**Matching a required estimated Vickers hardness within a set of crystals of space group Pm that contain phosphorus**

Which of 12 crystals of space group Pm that contain phosphorus reaches an estimated Vickers hardness of 6.64 GPa within 0.30 GPa? I address this with PBEsol calculations in VASP, one candidate after another.

From earlier calculations, I have the following values of bulk modulus for the candidates.

```
candidate   bulk modulus (GPa)
Al2GaBP2N2                 142
Ga4AsP3                     81
Al3InP4                     81
AlGa2BP2N2                 135
In4AsP3                     64
Al4AsP3                     83
AlGa2In3P6                  75
Ga4SbAs2P                   67
Al3GaAs2P2                  78
Al4PN3                     154
Al4Sb2AsP                   64
Al2In2AsP3                  72
```

For crystals of space group Pm that contain phosphorus, earlier results indicate that the estimated Vickers hardness is mostly higher where the bulk modulus is higher. This guides my choice. The first candidate is Ga4SbAs2P, for which I obtain 5.97 GPa. Since the value is too low, the next candidate should have a higher bulk modulus. I take AlGa2In3P6 (75 GPa), which yields 6.05 GPa. A linear estimate from the last two points gives a bulk modulus of about 134 GPa. I therefore calculate AlGa2BP2N2, with 135 GPa the closest remaining, and get 11.88 GPa. The result exceeds the target. I therefore choose Al3GaAs2P2, whose bulk modulus is lower at 78 GPa, and obtain 6.61 GPa. This crystal is the one sought, as its value is close enough to 6.64 GPa to meet the tolerance.